Which of 10 crystals that contain arsenic has a volume per atom of 20.25 Å³, within 0.40 Å³? The volume per atom is calculated with WC in SIESTA 5.4.2, one candidate at a time. The mean atomic mass of each candidate is already known and is listed in the table below.

| candidate | structure | mean atomic mass (u) |
|---|---|---|
| AlGa7As5P3 | Cm | 61.41 |
| Cd2GePbAs4 | I-4 | 100.54 |
| InAs | zinc blende | 94.87 |
| Al2Ga3InAs6 | Cm | 68.96 |
| ZnSiAsP | I2_12_12_1 | 49.84 |
| AlIn2SbAs2 | Imm2 | 88.04 |
| GaIn4AsP4 | R3m | 72.78 |
| Ta4Nb2AsPC4 | Cm | 88.63 |
| Ca3Ag3AsP2 | P-62m | 64.52 |
| Ga2AgAsSe2 | I-4m2 | 80.03 |

Within crystals that contain arsenic, the volume per atom has mostly been larger where the mean atomic mass is higher, according to earlier results. This rule, limited to crystals that contain arsenic, steers the choice of candidates. We begin with InAs. Its volume per atom comes out as 28.72 Å³. Since the result lies above the target, we turn to a crystal with a lower mean atomic mass. This is Ca3Ag3AsP2, at 64.52 u, and it gives 19.95 Å³. This crystal is the one that was looked for, so the search ends here.